How the pressure can bring Sn2TeS3 (C2) to a wanted volume per atom

To find out at which pressure the volume per atom of Sn2TeS3 (C2) equals 29.99 Å³ to within 0.20 Å³, a series of r2SCAN calculations was run in VASP 6.6.1. Only the settings 0, 0.5, 1 and 1.5 GPa were available for the runs.

The search begins at 0 GPa, where the result is 32.25 Å³. It is known that pressure lowers the volume per atom. As the current value was too high, this pointed towards 0.5 GPa, and that run returned 30.96 Å³. From a linear estimate based on the last two runs, the target should be reached at about 0.88 GPa. Running at the nearest available setting, 1 GPa, gives 29.88 Å³. This meets the target of 29.99 Å³ within the tolerance, which brought the search to an end.